Question: at which pressure does the mean nearest-neighbour distance of Al3B5N8 (P-6m2) reach 1.607 Å, within 0.001 Å? Calculations with rev-vdW-DF2 in VASP 6.6.1 answer it. Calculations can be done at 0, 2, 4, 6 and 8 GPa and at no other settings.

The search starts at 0 GPa, which gives 1.614 Å. Because pressure usually brings the atoms closer together, a value that is too high points to 2 GPa as the next setting. It gives 1.610 Å. A straight line through the last two runs reaches the target at about 3.5 GPa. The nearest available setting, 4 GPa, gives 1.607 Å. This meets the target of 1.607 Å within tolerance, and no further runs are needed.